The aim is to find the share of S replaced by Se at which MoS2 (R3m) has a volume per atom of 19.516 Å³ (tolerance 0.060 Å³). Calculations were run with PBE+D3(BJ) in GPAW 26.7.0. The available settings are limited to 0, 25, 50, 87.5 and 100 %.

The first run, at 25 %, gives 17.854 Å³. This is too low, and a single run does not show which direction to take, so a second run is made at 0 %. It gives 17.160 Å³. Drawing a straight line through the last two results puts the target near 85 %. At 87.5 %, the nearest setting available, the value is 19.341 Å³. A straight line through the last two runs reaches the target at about 95 %. The nearest available setting is 100 %, which gives 19.631 Å³. The search closes with no setting found. 100 % gives the closest result, 19.631 Å³, and is one of the two neighbouring settings 87.5 % and 100 % whose results bracket 19.516 Å³. Joining those results with a straight line gives about 95 % for the target.